### The longitudinal speed of sound of crystals that contain arsenic compared with a target value

The task is to find, among 11 crystals that contain arsenic, one with a longitudinal speed of sound of 4.53 km/s, to within 0.10 km/s. Each candidate is calculated separately with PET-OMat-S+D3(BJ) in UPET 0.3.1. Before the search begins, the mean atomic mass is already available for every candidate, as shown below.

| candidate | structure | mean atomic mass (u) |
|---|---|---|
| Al3In3Sb2As3P | P31m | 77.1 |
| B4AsP3 | R3m | 26.4 |
| Al2InSb2As | Cm | 81.2 |
| ZrTiCo2As2 | P-4m2 | 67.8 |
| Ga4In2Sb3As3 | P3m1 | 91.5 |
| Ga4B2Sb3As3 | P3m1 | 74.2 |
| AlIn3SbAsP2 | Pm | 78.8 |
| Ga5AsP4 | Imm2 | 54.7 |
| Ga2B2Sb2AsP | Pm | 63.8 |
| Al5AsP4 | I-4 | 33.4 |
| Al2InAsP2 | I-4m2 | 50.9 |

To choose among the candidates, we use what earlier results for crystals that contain arsenic show: a higher mean atomic mass mostly comes with a lower longitudinal speed of sound.

1. The search starts with Ga4In2Sb3As3, which gives 4.07 km/s.
2. Because this is too low, we try AlIn3SbAsP2, which has a lower mean atomic mass (78.8 u), and obtain 4.34 km/s.
3. The last two points, on a straight line, reach the target at a mean atomic mass near 69.9 u. The nearest candidate still untried is ZrTiCo2As2 (67.8 u), which gives 6.18 km/s.
4. A linear estimate from the last two results places the target near a mean atomic mass of 77.7 u. The closest remaining candidate is Al3In3Sb2As3P, at 77.1 u. It gives 4.49 km/s.

The search ends with this crystal, after four runs.